Minimum direct gap of BaZrN2 (P4/nmm) as a function of pressure

For BaZrN2 (P4/nmm), the pressure is sought that gives a minimum direct gap of 0.88 eV to within 0.01 eV. Each setting is evaluated with PBEsol in FLEUR MaX-R8.1. The crystal structures were relaxed beforehand with r2SCAN. Calculations are available only at 0, 4, 8, 12 and 16 GPa, so the question can be answered only for these settings.

Starting at 0 GPa, the calculation returns 1.02 eV. Because the opening run at the extreme end of the range already produced a value above the target, the search could move in one direction only. At 4 GPa the result was 0.97 eV.

The last two runs, joined by a straight line, point to roughly 11.2 GPa. Since 12 GPa is the nearest setting available, it is calculated next and gives 0.88 eV. In total three runs were needed, as this result falls within the tolerance.